Using r2SCAN in the unnamed plane-wave code, we calculate the effective hole mass of 12 crystals that contain aluminium one at a time until one comes to 0.28 mₑ, within 0.04 mₑ. For each candidate, the band gap is available from previous calculations and is listed below.

\begin{tabular}{lr}
\hline
candidate & band gap (eV) \\
\hline
ScAlGaBiO6 (R3) & 3.485 \\
Zn3Al3Sb2AsSe3 (Cm) & 1.037 \\
Al3AuAs2Se2 (P-4m2) & 1.037 \\
AlGa4Sb3AsP (P1) & 0.831 \\
ScAlGa2O6 (P-6m2) & 3.300 \\
AlIn4Sb5 (Cm) & 0.388 \\
Al6As3P2N (Cm) & 0.741 \\
Al6SbAs4P (P3m1) & 0.910 \\
AlGaHgSe4 (I-4) & 1.790 \\
Sc6Al3GaN10 (Amm2) & 0.729 \\
AlGaIn2S6 (Cm) & 1.756 \\
LaZrAlPbO6 (F-43m) & 3.596 \\
\hline
\end{tabular}

Among crystals that contain aluminium, a larger band gap has mostly gone together with a larger effective hole mass in earlier results. This helps us decide which candidate to try.

AlIn4Sb5 goes first, with an effective hole mass of 0.07 mₑ. Too low, so we move to a larger band gap and try Al6SbAs4P (0.910 eV). Its result is 0.30 mₑ. So this is the crystal in question, and no further candidates need to be checked.